### Which of the crystals that contain tin reaches a wanted minimum direct gap

Here I try to find, out of 13 crystals that contain tin, one whose minimum direct gap is 2.850 eV within 0.090 eV. Each candidate is calculated separately with LDA in SIESTA 5.4.2. Earlier calculations provide the formation energy for each candidate, as follows.

<table>
<tr><th>candidate</th><th>structure</th><th>formation energy (eV/atom)</th></tr>
<tr><td>Sc2Cd3SnO8</td><td>Cm</td><td>-2.3049</td></tr>
<tr><td>NaSnP</td><td>P6_3mc</td><td>-0.3129</td></tr>
<tr><td>SiGe2SnO8</td><td>Cmm2</td><td>-2.1676</td></tr>
<tr><td>SnO2</td><td>Pbcn</td><td>-1.9178</td></tr>
<tr><td>ZnSnO2</td><td>I4mm</td><td>-1.5441</td></tr>
<tr><td>MgSn2O3</td><td>P4/nmm</td><td>-1.8688</td></tr>
<tr><td>CdSnO3</td><td>R-3</td><td>-1.8259</td></tr>
<tr><td>SiGe2SnO8</td><td>Cmmm</td><td>-2.3210</td></tr>
<tr><td>Cd2SnPb2S5</td><td>R3m</td><td>-0.6492</td></tr>
<tr><td>TiSnCl6</td><td>Fm-3m</td><td>-1.5080</td></tr>
<tr><td>Mg4SiSnO8</td><td>P3m1</td><td>-2.8503</td></tr>
<tr><td>SnBi2Te4</td><td>R-3m</td><td>-0.2482</td></tr>
<tr><td>Sn4TeSeS2</td><td>Pm</td><td>-0.4663</td></tr>
</table>

Among crystals that contain tin, those with a higher formation energy have mostly shown a smaller minimum direct gap in earlier results. I relied on this when selecting candidates.

I start with SiGe2SnO8 (Cmm2), whose minimum direct gap comes out at 1.509 eV.

To bring the value up, I pick Mg4SiSnO8, with a lower formation energy (-2.8503 eV/atom), and get 2.976 eV.

The result is too high. I move to a higher formation energy and try SiGe2SnO8 (Cmmm) (-2.3210 eV/atom), which gives 1.668 eV.

The search ends here with no match. Judging by what I have computed and by the rule I followed, the formation energy should lie between -2.8503 eV/atom and -2.3210 eV/atom. Among the candidates I have not yet tried, none lies there. Of all the crystals I did compute, Mg4SiSnO8 came closest, with 2.976 eV.